The aim is to identify which of 11 crystals that contain gallium has a minimum direct gap of 0.40 eV, to within 0.10 eV. The minimum direct gap is calculated with LDA in FLEUR, one candidate at a time. The crystal structures used in these calculations had previously been relaxed with r2SCAN.

The table below gives the mean atomic mass of the candidates, known before the search begins.

```
candidate  structure  mean atomic mass (u)
AlGaIn2N4         Pm                    48
ScGaO3      P6_3/mmc                    33
GaAgO2          R-3m                    52
Al2GaSb3       I-4m2                    81
Al3GaSb4       P-43m                    80
SrGa2Se4        Cccm                    78
AlGaBN3         P3m1                    25
GaCuO2          R-3m                    41
GaTlTe2       I4/mcm                   132
ScGaIn2N4       C2/m                    50
Ga2O3           Pbcn                    37
```

In selecting candidates, use is made of the observation, based on earlier results for crystals that contain gallium, that a higher mean atomic mass is mostly associated with a smaller minimum direct gap. The search begins with AlGaIn2N4, for which the calculation gives 0.68 eV. To lower the result, a candidate with a higher mean atomic mass is selected, namely GaAgO2 (52 u). It yields 1.77 eV. The value obtained for GaAgO2 moved in the wrong direction, indicating that the mean atomic mass is not all that governs the result. Since the result exceeds the target, the next candidate is chosen with a higher mean atomic mass. This is Al2GaSb3, with a mean atomic mass of 81 u, and its calculation yields 0.56 eV. This value is too high, so a crystal with a higher mean atomic mass is considered next: GaTlTe2, whose mean atomic mass is 132 u. It gives 0.45 eV. This crystal is therefore the one that was sought, and the search ends after four runs.